This section reports on a search among 14 crystals that contain barium for one with an elastic constant C13 of 21.7 GPa, with a tolerance of 3.0 GPa. Each candidate is calculated in turn with PBEsol in Quantum ESPRESSO 7.5.

The candidates and their formation energies, as known from earlier calculations, are summarised below.

| candidate | formation energy (eV/atom) |
|---|---|
| Ba2CuClO2 (R-3m) | -2.1589 |
| BaZrO3 (I4/mcm) | -3.3944 |
| Ba3SeS2 (P-3m1) | -2.1105 |
| BaIF (P4/nmm) | -3.0162 |
| BaTiO3 (R3m) | -3.2288 |
| BaFe2P2 (I4/mmm) | -0.8905 |
| BaSrH4 (P4/mmm) | -0.5253 |
| Ba3Te2Se (P-6m2) | -1.8162 |
| Ba2SrCl6 (P-62m) | -2.6150 |
| RbBa2PCl2 (P-6m2) | -1.7133 |
| BaAlGeH (P3m1) | -0.5723 |
| Ba2ZrSnO6 (P4/mmm) | -2.8592 |
| BaHgF4 (R-3m) | -2.6025 |
| BaCu2Se2 (I4/mmm) | -0.8783 |

The choice among the candidates draws on earlier results for crystals that contain barium, in which those with a higher formation energy mostly have a lower elastic constant C13.

The search started from BaAlGeH, for which the calculated elastic constant C13 is 25.9 GPa. Since the value exceeds the target, the next candidate was chosen with a higher formation energy. This is BaSrH4, at -0.5253 eV/atom, and the result was 21.1 GPa. This crystal is therefore the one sought, and the search is concluded after two runs.